# Searching crystals of space group R-3m for a target elastic constant C44

Which of 12 crystals of space group R-3m has an elastic constant C44 of 168.65 GPa, within 5.00 GPa? The elastic constant C44 is calculated for one candidate at a time. The calculations use PET-OMat-S in UPET.

The table below shows the mean nearest-neighbour distance for each candidate. These values come from earlier calculations.

```
candidate	mean nearest-neighbour distance (Å)
Rh4SiAs	2.44
LiY3Cd2Pd2	2.89
ZrTi4N5	2.15
CoPdSi2Ge2	2.40
Ta4Fe2IrOs	2.71
CuSbS2	2.62
NbInS4	2.58
Hf2V4C5	2.07
SrZrN2	2.38
TaVGe2	2.55
TiTa2Nb2N5	2.19
TiAlC2	2.15
```

Earlier results for crystals of space group R-3m show a trend. Those with a larger mean nearest-neighbour distance mostly have a lower elastic constant C44. This guides the choice.

1. Start with Ta4Fe2IrOs. The calculation gives 46.69 GPa.
2. Too low. The next candidate needs a smaller mean nearest-neighbour distance. That is ZrTi4N5, at 2.15 Å. Its result is 167.67 GPa.

The search ends here. This crystal is the one sought.